For AlIn2Se3 (P1), we seek the strain along [010] under uniaxial stress at which the minimum direct gap comes to 0.619 eV within 0.010 eV, using PBEsol+D3 calculations in GPAW. Structural relaxation preceded these calculations and used HSE06+D3. Calculations are available only at 0, +1.2, +2.4 and +3.6 %, so the answer must be chosen from these settings.

Starting at 0 % gives 0.910 eV. A value above the target at the extreme first setting leaves only the settings on one side. Of these, +2.4 % comes next and yields 0.722 eV. A straight line through the last two runs reaches the target near +3.7 %. The nearest available setting, +3.6 %, gives 0.620 eV. The target of 0.619 eV is thereby reached within the tolerance, after three runs in total.

The following table summarizes every run in the sequence in which it was carried out.

```
strain (%)  minimum direct gap (eV)
0                             0.910
2.4                           0.722
3.6                           0.620
```